Out of 17 crystals of two elements, we look for a crystal whose elastic constant C12 comes to 135.4 GPa, allowing 7.0 GPa. Its elastic constant C12 is computed candidate by candidate with CHGNet 0.3.0 in the chgnet package. Earlier calculations give the volume per atom of each candidate, and these values are listed in the table below.

| candidate | structure | volume per atom (Å³) |
|---|---|---|
| HgS | rock salt | 21.7 |
| Mg2Cu | antifluorite | 20.2 |
| Rb2Te | antifluorite | 53.1 |
| AlRu | CsCl type | 13.5 |
| CaPd5 | P6/mmm | 18.6 |
| PbTe | rock salt | 35.5 |
| NbP | I4_1md | 16.2 |
| PbS | rock salt | 27.2 |
| Gd2O3 | P-3m1 | 14.5 |
| CoSi2 | fluorite | 12.9 |
| GeTe | rock salt | 27.2 |
| CdPd | WC type | 17.9 |
| GeSe | rock salt | 22.7 |
| AlRh | CsCl type | 13.6 |
| SiC | zinc blende | 10.5 |
| HfC | rock salt | 12.6 |
| CdSe | zinc blende | 29.9 |

Earlier results for crystals of two elements show that those with a larger volume per atom mostly have a lower elastic constant C12. This trend guides the choice of which candidate to try next. The search begins with GeSe, which yields 6.0 GPa. Since the value lies below the target, we turn to a crystal with a smaller volume per atom, namely SiC with 10.5 Å³, and obtain 203.7 GPa. The linear estimate based on the two most recent results is a volume per atom of about 14.7 Å³. Gd2O3 comes closest among the remaining crystals, at 14.5 Å³, and gives 155.5 GPa. Drawing a straight line through the two latest results, we expect the target near a volume per atom of 16.2 Å³. The closest remaining candidate is NbP (16.2 Å³), which yields 134.9 GPa. With that, the search is over, since this crystal matches the target within the tolerance after four runs.